# On the pressure required for a given band gap of NaBr (rock salt)

At which pressure does the band gap of NaBr (rock salt) come to 6.83 eV, within 0.01 eV? Calculations with G0W0@PBE, carried out in ABINIT, are used to answer this. The geometries used here come from a relaxation carried out beforehand with PBEsol. The settings for which runs can be made are limited to 0, 0.5, 1, 1.5 and 2 GPa. Values between or beyond these cannot be calculated.

A first run is made at 0 GPa. It gives 6.58 eV. The first run, at the extreme setting, gave a value that was too low, which leaves only one direction open. The run at 0.5 GPa comes next and yields 6.65 eV. Drawing a straight line through the last two points puts the target near 1.79 GPa. The next run is therefore made at 2 GPa, the nearest available setting, and gives 6.83 eV. The target is thus met within the tolerance, and the search concludes after three runs.